# Reaching a target density in Rh5B4 (P6_3/mmc) by adjusting the pressure

For Rh5B4 (P6_3/mmc), the aim is a density of 9.56 g/cm³, within 0.01 g/cm³. The pressure is varied, and each setting is calculated with PET-OMat-S in UPET. The accessible settings are limited to 0, 2, 4 and 6 GPa.

The initial run is made at 0 GPa and gives 9.42 g/cm³.

So far the value is too low. The relevant fact is that pressure raises the density. Accordingly, 2 GPa is tried next. Its result is 9.50 g/cm³.

A linear estimate from the last two results points to about 3.5 GPa. The closest setting that can be used is 4 GPa. It yields 9.57 g/cm³.

The target is reached at 4 GPa, where the value is 9.57 g/cm³. Altogether three runs were made.